## Screening crystals of space group P-62m by formation energy

Here we search among 8 crystals of space group P-62m for one with a formation energy of 0.796 eV/atom, within 0.070 eV/atom. Each candidate is calculated in turn with rVV10 in the unnamed plane-wave code.

Earlier calculations provide the mean nearest-neighbour distance of every candidate. We collect them in the following table.

```
candidate   mean nearest-neighbour distance (Å)
B6P5N                                    1.7280
Si3GeSn2C6                               1.8856
Al5BN6                                   1.6967
AlB5Sb6                                  2.2098
AlB5N6                                   1.4929
AlB5P6                                   1.9070
AlB5As6                                  2.0080
Si3Ge2SnC6                               1.8597
```

To choose the next candidate, we rely on a trend seen in earlier results for crystals of space group P-62m: a larger mean nearest-neighbour distance mostly comes with a higher formation energy.

Our first choice is AlB5P6. Its formation energy is 0.030 eV/atom. That is too low, so next comes a crystal with a larger mean nearest-neighbour distance: AlB5Sb6, whose mean nearest-neighbour distance is 2.2098 Å. It gives 0.825 eV/atom. Its value matches the target of 0.796 eV/atom within the tolerance, so this is the crystal the search was meant to find.